At which pressure does Ru3Mo3P2 (Pm) reach a lattice parameter a of 4.979 Å, within 0.004 Å? We answer this with LDA calculations in SIESTA. Any run has to use one of 0, 2, 4 and 6 GPa.

A first run at 0 GPa returns 5.029 Å.
Next comes 2 GPa, chosen because pressure usually shortens the lattice parameters and the value so far is too high. This run gives 5.008 Å.
Drawing a straight line through the last two points puts the target near 4.8 GPa. We run the closest available setting, 4 GPa, and get 4.987 Å.
The step went the right way but not far enough, so we go on to 6 GPa. It gives 4.967 Å.
Among the available settings, none meets 4.979 Å within the tolerance. The two neighbours 4 GPa and 6 GPa enclose it, with 4 GPa closest at 4.987 Å. Linear interpolation between their results gives about 4.8 GPa.